**Finding a crystal with the wanted mean nearest-neighbour distance among crystals of three elements**

The target was a mean nearest-neighbour distance of 2.87 Å, within 0.04 Å, and the candidates were 11 crystals of three elements. I calculated them one at a time with r2SCAN+rVV10 in VASP.

Here is the mean atomic mass for each candidate, which was known beforehand.

```
candidate	structure	mean atomic mass (u)
SnTeSe	P-3m1	108
SrRh2Ge2	I4/mmm	88
NaCuI2	R-3m	85
AlGa5N6	R3	38
AlB3N4	P-6m2	14
W2Se3S	Pmn2_1	106
LiInO2	I4_1/amd	38
AlIn3As4	P3m1	84
NbWS4	C2/m	67
MoH3F3	R3m	22
Sb4SeS	P-3m1	100
```

I relied on a trend seen in earlier results for crystals of three elements: a higher mean atomic mass mostly came with a larger mean nearest-neighbour distance. The search began with SrRh2Ge2, for which I got 2.61 Å. That was too low, so I took a crystal with a higher mean atomic mass next: SnTeSe, with a mean atomic mass of 108 u. It gave 2.87 Å. The result was within the tolerance, so the search among the crystals ended here after two runs.